Among 10 crystals that contain nickel, we look for one whose maximum lasting d-shell moment equals 0.4 μB within 0.1 μB. w2dynamics calculates the maximum lasting d-shell moment at the PBEsol+DMFT level for one candidate at a time. We relax all structures with r2SCAN before these calculations. The calculations assume a paramagnet at 600 K. Earlier calculations give the maximum instantaneous d-shell moment of each candidate, as listed below.

```
candidate,structure,max. instantaneous moment of a d shell (μB)
Ni4Si5Ge3,P-43m,0.976
InNiAuSn,P3m1,0.959
Fe4Ni4Ir,I4/mmm,2.571
V3Ni,Pm-3n,1.905
Co3NiSi3Ge,R3,1.326
Ni3IrSi8,Pm-3m,0.972
Ni3Ge,P6_3/mmc,0.999
Ni5AuSn6,R-3,0.975
FeCo8Ni3,P-31m,2.364
Ga2Ni9Ge,P-3m1,1.011
```

Among crystals that contain nickel, those with a larger maximum instantaneous d-shell moment mostly have a larger maximum lasting d-shell moment, according to earlier results. We use this to choose the next candidate.

The first calculation, for Fe4Ni4Ir, returns a maximum lasting d-shell moment of 2.2 μB. Above target. Next comes Ni3Ge, with a smaller maximum instantaneous d-shell moment (0.999 μB), and the result is 0.1 μB. The straight line through the two latest results hits the target near a maximum instantaneous d-shell moment of 1.224 μB. Co3NiSi3Ge, at 1.326 μB, is the nearest remaining choice and returns 0.1 μB. That is too low, so the next candidate has a larger maximum instantaneous d-shell moment: V3Ni, at 1.905 μB. It gives 0.3 μB. This crystal meets the target of 0.4 μB, so the search ends after four runs.